Screening crystals that contain indium for a target minimum direct gap

We seek a crystal with a minimum direct gap of 3.7 eV, within 0.1 eV, among 14 crystals that contain indium. Each candidate is calculated in turn with PBEsol, using the unnamed code.

The formation energy of every candidate is known from earlier calculations. The following table collects these values.

| candidate | formation energy (eV/atom) |
|---|---|
| Cs2InAgCl6 (Fm-3m) | -1.455 |
| LiInO2 (I4_1/amd) | -1.779 |
| AlIn2B3N6 (P31m) | -0.283 |
| Al3In3SbAs3P2 (P31m) | -0.272 |
| Al3InO6 (R3) | -2.681 |
| AlInCu2O4 (P-3m1) | -1.535 |
| AlIn2BN4 (Cm) | -0.307 |
| CaIn2O4 (spinel) | -2.059 |
| NbInO4 (I-4m2) | -2.232 |
| AlGa3In2As6 (Cm) | -0.264 |
| Y3InN4 (I4/mmm) | -1.321 |
| InCuC2O6 (R-3) | -1.272 |
| Ca2In2O5 (Pmm2) | -2.124 |
| ScInSiGeO7 (P1) | -2.455 |

Earlier work on crystals that contain indium links the formation energy to the minimum direct gap inversely. Where the formation energy is higher, the minimum direct gap mostly falls. This guides the selection. The search starts with InCuC2O6, which gives 0.3 eV. This result is too low. A crystal with a lower formation energy is taken next. This is Al3InO6, with a formation energy of -2.681 eV/atom, and it gives 3.7 eV. This is the crystal that was looked for. No further candidate needs to be examined.